## Identification of a crystal with a specified minimum direct gap among crystals of space group R-3 that contain oxygen

A crystal with a minimum direct gap of 3.072 eV, within a tolerance of 0.200 eV, is sought among 17 crystals of space group R-3 that contain oxygen. Calculations are performed one crystal at a time, with HSE06@PBE in GPAW. These calculations start from structures relaxed with a different method, PBE. The table below lists the candidates together with their mean atomic mass, which is available beforehand.

\begin{tabular}{lr}
\hline
candidate & mean atomic mass (u) \\
\hline
Ba2ZnB6O12 & 28.42 \\
Li2TaPO6 & 32.18 \\
MgCdC2O6 & 25.67 \\
Li2NbAsO6 & 27.77 \\
KTaO3 & 53.61 \\
TaPb2BiO6 & 90.03 \\
KSbN2O8 & 26.41 \\
GaInO3 & 46.51 \\
WTeO6 & 50.93 \\
AlGaO3 & 28.94 \\
Tl6SeO6 & 107.79 \\
In2O3 & 55.53 \\
Li16Sb2N8O & 17.87 \\
Tl6WO6 & 115.85 \\
Y6WO12 & 47.86 \\
LiBiO3 & 52.78 \\
Li2TaNbO6 & 38.37 \\
\hline
\end{tabular}

In earlier results for crystals of space group R-3 that contain oxygen, the mean atomic mass and the minimum direct gap mostly move in opposite directions: a higher mean atomic mass goes with a smaller minimum direct gap. This trend is used in selecting the next candidate.

The search begins with KTaO3, giving 6.520 eV.

As the last result is too high, Tl6WO6, with a higher mean atomic mass (115.85 u), was calculated next and gave 2.619 eV.

Joining the last two results by a straight line, the target corresponds to a mean atomic mass of approximately 108.62 u. The calculation for Tl6SeO6, the nearest remaining candidate at 107.79 u, gave 2.358 eV.

The value obtained for Tl6SeO6 runs counter to the rule of thumb, indicating that the mean atomic mass is not all that matters. The search is therefore continued. Being below the target, the result points to a lower mean atomic mass. For TaPb2BiO6 (mean atomic mass 90.03 u), the calculation gave 2.996 eV.

With this result inside the tolerance, the search among the crystals was concluded after four runs.